Among 11 crystals of space group Immm, we looked for a maximum zone-centre phonon frequency without LO shift of 678.6 cm⁻¹ to within 20.0 cm⁻¹, calculating one candidate at a time with PBEsol in VASP 6.6.1.

Each candidate's mean atomic mass was available before the search:

| candidate | mean atomic mass (u) |
|---|---|
| Sr2PbO3 | 71.74 |
| KNi2Sb2P2 | 65.99 |
| Ca2AgPd2 | 80.17 |
| Pt2W | 191.33 |
| Y2Ga3N5 | 45.70 |
| ScAl2N3 | 23.49 |
| NiCu2 | 61.93 |
| Ca3Al2Si2 | 32.91 |
| NbPd2 | 101.92 |
| YGa2N3 | 45.06 |
| Cs2PtS2 | 105.00 |

Earlier results for crystals of space group Immm showed that those with a higher mean atomic mass mostly have a lower maximum zone-centre phonon frequency without LO shift. This guided the choice of candidates.

1. A first calculation for Pt2W gave 189.7 cm⁻¹.
2. Too low. The next candidate, KNi2Sb2P2, had a lower mean atomic mass of 65.99 u and came out at 426.7 cm⁻¹.
3. Since the result was too low, we chose ScAl2N3, with a lower mean atomic mass (23.49 u). Its result was 667.2 cm⁻¹.

It was within the tolerance, so this crystal was the one sought and the search stopped.